Finding the biaxial strain in the (001) plane that gives LiSbO2 (Pmma) a target band gap

The search looks for the biaxial strain in the (001) plane that brings the band gap of LiSbO2 (Pmma) to 2.54 eV within 0.01 eV, using HSE06@PBE calculations in GPAW 26.7.0. Crystal structures come from a prior relaxation with PBE. Only the settings 0, +1, +2 and +3 % are available for runs.

At +3 %, the first calculation gives 2.40 eV. The value from the first run, made at an end of the range, is too low. The settings left all lie on one side. The next run uses +1 % and yields 2.53 eV. This is within the tolerance, so the search ends.